**Search for the share of Ag replaced by Na that gives Ag4Sb4Se7S (R3m) a target lattice parameter c**

At which share of Ag replaced by Na does Ag4Sb4Se7S (R3m) have a lattice parameter c of 20.9381 Å? A deviation of up to 0.1000 Å is accepted. The search uses PBEsol calculations run in the unnamed code. Only the settings 0, 25, 50, 75 and 100 % are available for runs.

The first run is made at 0 %. It gives 18.9802 Å. The first run used a setting at one end of the range. Its result was too low. Only settings on one side now remain. The next run uses 25 %. It gives 19.4236 Å. The direction was right. The step was too short. A run at 50 % follows and gives 19.8978 Å. Moving on in the same direction, the next run is at 75 %. The result is 20.4403 Å. Drawing a straight line through the last two runs puts the target at about 98 %. The run is made at 100 %, as close as possible. It gives 20.8917 Å. This lies within the tolerance. The search ends after five runs.